# The pressure at which Cs2AgBiBr6 (Fm-3m) reaches a target volume per atom

For Cs2AgBiBr6 (Fm-3m), we search for the pressure that gives a volume per atom of 44.7 Å³ within 1.0 Å³. The calculations use PBE in the unnamed code. Calculations are possible at -2, -1, 0, 1.8, 4.2, 9, 18, 30, 45 and 60 GPa and at no intermediate or further settings.

The search begins at 0 GPa, where the result is 37.8 Å³. The current result is too low. It is known that pressure lowers the volume per atom. The search accordingly steps to −1 GPa, where the value becomes 40.1 Å³. A straight line through the two latest results crosses the target near −3.0 GPa. We therefore calculate at −2 GPa, the nearest setting, and get 44.4 Å³. The result meets the target within the tolerance, and the search stops after three runs.